The aim is to find the share of I replaced by F at which the bulk modulus of RbI (rock salt) reaches 12.12 GPa, within 0.30 GPa. This is determined by a series of PBEsol calculations in Quantum ESPRESSO. Within this study, a crystal can be evaluated at 0, 25, 50, 75 and 100 % only.

The search begins at 75 %, where the result is 16.46 GPa. As the result exceeds the target and its dependence on the setting is not yet known, a second point is taken at 100 %, which gives 28.95 GPa. This step went in the wrong direction, so the search turns to 50 %, on the opposite side. The result is 13.35 GPa. Although the change was in the right direction, the target was not reached. Continuing to 25 % yields 11.91 GPa. This agrees with the target of 12.12 GPa within the tolerance, and the search ends after four runs. Exactly 12.12 GPa would, by interpolation between the runs, correspond to a setting of about 28.6 %.